# Finding the strain along [001] under uniaxial stress that gives Li4TiO4 (Cmcm) the wanted uniaxial stress

Here's the question: at which strain along [001] under uniaxial stress does the uniaxial stress of Li4TiO4 (Cmcm) reach -0.85 GPa, to within 0.10 GPa? We answer it with PBE calculations in VASP. Here the choice is fixed in advance: a run is possible at -1, -0.5, +0.5 and +1 % and at no other setting.

At -1 %, the first calculation comes out at -1.24 GPa.

With the value too low, and given that more stretching needs more tensile stress, the next setting to try is +0.5 %. It gives 0.61 GPa.

Put a straight line through the last two results and it crosses the target around -0.68 %. The closest setting on offer is -0.5 %, which gives -0.62 GPa.

So the search ends without a hit. -1 % and -0.5 % are neighbours, and -0.85 GPa falls between their results, but neither is within the tolerance. The closer one is -0.5 %, at -0.62 GPa. A straight line between the two reaches -0.85 GPa at about -0.69 %.